## Search among crystals of three elements for a target Young's modulus

The aim was to find, among 9 crystals of three elements, one whose Young's modulus is 108 GPa to within 6 GPa. I used PET-OMat-S in UPET and calculated one candidate at a time. I start from the mean nearest-neighbour distances obtained in earlier calculations, which the table below gives for each candidate.

```
candidate,mean nearest-neighbour distance (Å)
Mn2CrCo (Pmm2),2.45
Ti2CuPt (P4/mmm),2.69
Y4ScAs5 (I4/m),2.84
Al4As3P (Pm-3m),2.62
Al6CoNi3 (P3m1),2.43
TaNb2C3 (C2/c),2.23
AgAu2Pt3 (C2),2.81
YNbO4 (P2_1/c),2.04
AlNi2W (Heusler),2.56
```

I relied on a trend seen in earlier results for crystals of three elements: where the mean nearest-neighbour distance is larger, the Young's modulus mostly falls. The first candidate is Al6CoNi3, and its Young's modulus comes out as 201 GPa. Since the result is too high, the next candidate has a larger mean nearest-neighbour distance. I chose Al4As3P (2.62 Å), which gives 111 GPa. This crystal is the one I was looking for.